For AlBP2 (P3m1), we look for the biaxial strain in the (11-20) plane that brings the strain normal to the plane to 0.53 %, allowing a tolerance of 0.05 %. Each run is a calculation with PET-OMat-S in UPET. It is worth stating the constraint explicitly: the only settings available for runs are -1, -0.5, +0.5 and +1 %.

The first run, at +1 %, gives -0.48 %.

The value so far is too low. Since a crystal that is stretched in a plane usually gets thinner across it, the next setting should lie on the side this indicates, and so we take -0.5 %, which gives 0.28 %.

A linear estimate from the last two runs puts the target at roughly -0.99 %. The nearest setting is -1 %, which gives 0.55 %.

The result is close enough to the target of 0.53 %, and no further runs are needed.